## In-plane stress of Ba2SrTi3O9 (Cmmm) as a function of biaxial strain in the (001) plane

Calculations with rigid-ion Morse in LAMMPS are used to find the biaxial strain in the (001) plane that brings the in-plane stress of Ba2SrTi3O9 (Cmmm) to 3.813 GPa within 0.400 GPa. Calculations are available only at the following settings: -2, -1, +1 and +2 %.

The first run, at -2 %, gives -4.878 GPa. With the result too low, the next setting is chosen on the side indicated by physics: more stretching needs more tensile stress. The run at +1 % returns 2.105 GPa. From a straight line through the previous two points, the target should be reached at roughly +1.7 %. The next run, at +2 %, gives 4.049 GPa. This is within the tolerance of the target, and the search ends.

A summary of the runs, arranged in the order in which they were made, is given in the following table.

```
strain (%)	in-plane stress (GPa)
-2	-4.878
1	2.105
2	4.049
```